Searching among crystals of three elements for a crystal with a chosen band gap

Which of 13 crystals of three elements has a band gap of 0.80 eV, to within 0.20 eV? The band gap is calculated for one candidate after another with PBEsol in GPAW. As input, the calculations used structures previously relaxed with r2SCAN. The table gives the known mean atomic mass of every candidate.

```
candidate  structure  mean atomic mass (u)
AlInO3           R-3                 37.96
Si3Ge3N8        Imm2                 29.59
SrCu2O2     I4_1/amd                 49.34
FeSbO4          Cmmm                 40.27
PtSnS4          Imma                 73.67
AlInAs2         P3m1                 72.91
SrMgSe2       P4/mmm                 67.47
CaHf2O5         Cmcm                 59.63
BaZrS3          Pnma                 64.95
Hf5P4C          I4/m                102.84
NaCO2         P2_1/c                 16.75
Si2GeSn         P3m1                 61.88
HfSiO4          Ima2                 45.10
```

Guiding the choice is a rule from earlier results for crystals of three elements: as mean atomic mass rises, band gap mostly falls.

A first calculation on CaHf2O5 yields 4.72 eV. Since the result is too high, Hf5P4C is chosen next for its higher mean atomic mass of 102.84 u, and it gives 0.00 eV. Since the result is too low, PtSnS4 is chosen next for its lower mean atomic mass of 73.67 u, and it gives 0.68 eV. The search is complete after three runs, since this crystal meets the target.